Runs with PBEsol in SIESTA are made on 9 films that contain indium, one candidate at a time, to find one with an electron affinity of 4.61 eV to within 0.09 eV. Before these calculations, all structures were relaxed with LDA. The band gap of each candidate is known from earlier calculations:

| candidate | crystal structure | film | band gap (eV) |
|---|---|---|---|
| Sc2Ga5In3N10(11-20) | – | 8 Å, Sc at the surface | 1.57 |
| In4As3N(11-20) | R3m | 10.2 Å | 0.41 |
| GaInSbAs(11-20) | P3m1 | 6.4 Å | 0.36 |
| Y2ScInN4(11-20) | R-3m | 6.7 Å | 1.06 |
| ScInO3(11-20) | R-3 | 10.7 Å | 2.38 |
| Y2Ga5In3N10(11-20) | – | 8 Å, Y at the surface | 1.38 |
| GaInN2(11-20) | – | 8 Å, In at the surface | 0.87 |
| Al2Ga5In3N10(11-20) | – | 8 Å, Al at the surface | 1.17 |
| In3AsP2(11-20) | P3m1 | 6.2 Å | 0.45 |

The choice is steered by earlier results for films that contain indium, in which band gap and electron affinity mostly move in opposite directions, a larger band gap going with a smaller electron affinity.

1. A first run on GaInN2(11-20) returns an electron affinity of 4.40 eV.
2. As the result is below the target, the next candidate should have a smaller band gap. In3AsP2(11-20), at 0.45 eV, comes out at 4.61 eV.

This is the crystal we were looking for, so the search stops here.